The aim is to find the biaxial strain in the (001) plane at which CdPTe3 (C2/m) has a mean nearest-neighbour distance of 2.539 Å, to within 0.001 Å. Calculations use PBE+D3(BJ) in VASP 6.6.1. The available settings are 0, +1.2, +2.4 and +3.6 %. No other settings can be run.

We start at 0 %. The result is 2.529 Å. The value so far is too low. Since stretching a crystal usually moves its atoms apart, the next setting is +1.2 %. It gives 2.534 Å. Drawing a straight line through the last two results gives about +2.4 %. At +2.4 %, the nearest setting, the result is 2.539 Å. This lies within the tolerance. The search stops here, after three runs.